The aim is to establish, by PET-OMat-S calculations in UPET, the biaxial strain in its plane at which the mean nearest-neighbour distance of WMoSe4 (single layer) equals 2.545 Å to within 0.001 Å. Only the settings -1.6, -0.8, 0, +0.8 and +1.6 % are available for calculation.

The initial run was made at −0.8 % and gave 2.540 Å.

Because stretching a crystal usually moves its atoms apart, a value that is too low points towards 0 %. That setting is run next and yields 2.544 Å.

This meets the target of 2.545 Å within tolerance. The search is complete after two runs.